At which strain along [100] under uniaxial stress does the uniaxial stress of Ba3ZrTi2O9 (Cmmm) come to 3.7 GPa, within 0.8 GPa? Calculations with PBE in VASP answer this. Results are available for -3, -1.5, +1.5 and +3 %, and nowhere in between.

At +3 %, the starting run gives 7.1 GPa. The value so far is too high. Since more stretching needs more tensile stress, the next run uses -1.5 %, which gives -3.9 GPa. Following a straight line through the last two points, the target should be reached near +1.6 %. At +1.5 %, the closest available setting, the result is 3.6 GPa. Since this lies within the tolerance of the target, no further runs are needed.